Finding a crystal with a set mean nearest-neighbour distance among crystals of space group Pm

Which of 12 crystals of space group Pm had a mean nearest-neighbour distance of 2.48 Å, within 0.02 Å? We calculated one candidate after another with PBEsol in the unnamed code.

The table gives the mean atomic mass of each candidate, known in advance.

```
candidate,mean atomic mass (u)
Pd4SiGe3,83.96
Y4AlGaIn4N10,52.58
Ga7BAs8,68.64
NiAg5Sn2,104.43
HfTi2Co3SiGe2,69.37
Ni2PdIrSi2Ge2,77.18
Lu4AlGaIn4N10,69.80
Y3AlN4,43.72
LaLu2YO6,67.38
Al2GaB5N8,18.11
ZrHfTi2Se8,83.10
In2AsP,83.88
```

The choice was guided by earlier results for crystals of space group Pm: a higher mean atomic mass mostly went with a larger mean nearest-neighbour distance. For the first candidate, Lu4AlGaIn4N10, the mean nearest-neighbour distance came out as 2.27 Å. Too low: the next choice was Pd4SiGe3, whose mean atomic mass was higher at 83.96 u. The result was 2.47 Å. It met the target of 2.48 Å, so no further crystals were examined.